Candidate search for a specified formation energy among crystals that contain molybdenum

This search looked for a crystal among 9 crystals that contain molybdenum whose formation energy was 0.520 eV/atom to within 0.100 eV/atom. Each candidate was calculated separately with PBEsol in CP2K. Earlier calculations had already given volume per atom for every candidate. These values are listed below.

```
candidate   structure  volume per atom (Å³)
AgMo             Cmmm                 15.96
TaNbCrMoC2       P3m1                 12.32
Ba2ZnMoO6       Fm-3m                 13.43
V2FeMo        Heusler                 12.73
HfTaW2Mo2        Imm2                 17.35
Pt5Mo              Cm                 15.16
WMo3N4           P2/m                  9.84
AlMo3           Pm-3n                 14.97
HfMoO5             Pm                 12.75
```

The choice was guided by earlier results for crystals that contain molybdenum: in most of them, a larger volume per atom came with a higher formation energy.

Starting with AlMo3, the result was -0.218 eV/atom.

The result was below the target, so the next candidate had a larger volume per atom. This was AgMo (15.96 Å³), which gave 0.478 eV/atom.

Its result lay close enough to the target of 0.520 eV/atom, so this was the crystal that was looked for.